MoP (WC type): adjusting the pressure to reach a set density

Using VASP and PBEsol, we search for the pressure at which MoP (WC type) reaches a density of 7.586 g/cm³ within 0.007 g/cm³. Calculations are available only at the following settings: 0, 1.5, 3 and 4.5 GPa.

At 0 GPa, the first result is 7.451 g/cm³. Physics tells us that pressure raises the density. With the current value too low, the search moves to 1.5 GPa, which gives 7.498 g/cm³. A straight line through the last two runs reaches the target at about 4.3 GPa. The nearest available setting is 4.5 GPa, which gives 7.590 g/cm³. We have reached the target of 7.586 g/cm³ within the tolerance, so we stop.